## Dependence of the density of ReMo3Se3S5 (Cm) on biaxial strain in the (100) plane

The question addressed here is at which biaxial strain in the (100) plane the density of ReMo3Se3S5 (Cm) comes to 6.840 g/cm³ within 0.030 g/cm³. Calculations with PBE+D3(BJ) in VASP provide the answer. Calculations are available only at the settings -2.4, -1.2, 0, +1.2 and +2.4 %.

The first run, at +2.4 %, gives 6.459 g/cm³. The value obtained so far is too low. Since stretching a crystal usually lowers its density, the next run uses 0 %, which gives 6.695 g/cm³. The last two runs, joined by a straight line, point to roughly −1.5 %. At −1.2 %, the closest setting that can be used, the result is 6.822 g/cm³. The target of 6.840 g/cm³ is thereby met within the tolerance, and the search ends after three runs.

In the order in which they were performed, the runs are as follows.

| strain (%) | density (g/cm³) |
|---|---|
| 2.4 | 6.459 |
| 0 | 6.695 |
| −1.2 | 6.822 |